## Picking one of the crystals that contain selenium by its band gap

We search 8 crystals that contain selenium for a band gap of 1.765 eV. The tolerance is 0.080 eV. Candidates are calculated one at a time with PBEsol+D3 in PySCF. Structure relaxation was done separately, with r2SCAN. The mean atomic mass is available for all candidates:

```
candidate    structure  mean atomic mass (u)
Mg3ZnSe4         P-43m                  56.8
HgSe       zinc blende                 139.8
BaSe         rock salt                 108.2
Cs3AuSe       P6_3/mmc                 134.9
Zn3Se2S           P3m1                  64.4
Al2Se3              Cc                  58.2
Hg3Se2S           P3m1                 132.0
Cd3Se2S           P3m1                  87.9
```

Among crystals that contain selenium, a higher mean atomic mass mostly goes with a smaller band gap. Earlier results show this. It guides which candidate to try next.

Starting with Mg3ZnSe4, we obtain 1.916 eV.

The result is too high. Zn3Se2S has a higher mean atomic mass, namely 64.4 u. It comes out at 1.179 eV.

Linear estimate from the last two results: mean atomic mass about 58.4 u. Closest remaining candidate Al2Se3 (58.2 u) gives 1.773 eV.

This is the crystal we wanted. No further candidates are needed.